## Finding the biaxial strain in the (0001) plane that gives WMoSe4 (P-6m2) the wanted mean nearest-neighbour distance

Using rev-vdW-DF2 in CP2K 2026.2, we look for the biaxial strain in the (0001) plane at which the mean nearest-neighbour distance of WMoSe4 (P-6m2) equals 2.556 Å to within 0.001 Å. Keep in mind that calculations are available only at -0.8, 0, +0.8 and +1.6 %, so the answer has to be one of these settings.

A first run at 0 % gives 2.551 Å. So far the result is too low. Recall that stretching a crystal usually moves its atoms apart. Following that, we try +0.8 % next and obtain 2.556 Å. This meets the target of 2.556 Å within the tolerance, so no further runs are needed.